The goal is to find the shear strain between [110] and [001] at which the mean nearest-neighbour distance for TiO2 (rutile) comes to 1.9377 Å, within 0.0007 Å. I ran SCAN+rVV10 calculations in VASP 6.6.1 at several settings. The calculations can only be done at 0, +1.8, +3.6 and +5.4 %. Any answer has to come from that set.

I started at 0 % and got 1.9485 Å. Since the first run used an extreme setting and its value was too high, the search can only move one way from there. The next run, with +3.6 %, gave 1.9401 Å. A straight-line fit to the last two runs points to about +4.6 %. The nearest setting is +5.4 %, with a result of 1.9364 Å. So the search ends without a match. The results for +3.6 % and +5.4 % bracket 1.9377 Å, but both are outside the tolerance. The nearest is +5.4 % at 1.9364 Å, and a linear interpolation suggests the target would be reached at about +4.8 %.